To find the biaxial strain in the (010) plane that brings the maximum zone-centre phonon frequency without LO shift of BC2N (P222_1) to 1274.19 cm⁻¹ (tolerance 2.00 cm⁻¹), we ran a series of PBEsol calculations in the unnamed code. Within this study, runs can be made at -2.4, -1.6, -0.8 and 0 % and at no other setting.

Starting from -0.8 %, we obtain 1256.40 cm⁻¹. The value falls short of the target, and with a single run the direction is unknown. At 0 %, a second calculation gives 1240.47 cm⁻¹.

At -1.6 %, the setting closest to the linear estimate of -1.69 %, the result is 1273.09 cm⁻¹. This lies within the tolerance, and the search for 1274.19 cm⁻¹ ended after three runs.

The runs described above are listed below in the order in which they were performed.

| strain (%) | max. phonon at Γ, no LO shift (cm⁻¹) |
|---|---|
| -0.8 | 1256.40 |
| 0 | 1240.47 |
| -1.6 | 1273.09 |